We determine the biaxial strain in the (001) plane at which the density of Ag2BrCl (Imma) reaches 5.86 g/cm³ to within 0.01 g/cm³, using GFN1-xTB calculations in tblite. The search is restricted to the discrete settings 0, +1.2, +2.4 and +3.6 %.

An initial run at +3.6 % yields 5.75 g/cm³. The result to date is too low. It is established that stretching a crystal usually lowers its density, so the search continues with +2.4 %, for which a value of 5.79 g/cm³ is obtained.

A linear estimate based on the last two runs places the target near +0.3 %. The closest setting available is 0 %, which yields 5.86 g/cm³. As this matches 5.86 g/cm³ within the tolerance, the procedure is complete after three runs.

For reference, the complete set of runs is given below in order of execution.

| strain (%) | density (g/cm³) |
|---|---|
| 3.6 | 5.75 |
| 2.4 | 5.79 |
| 0 | 5.86 |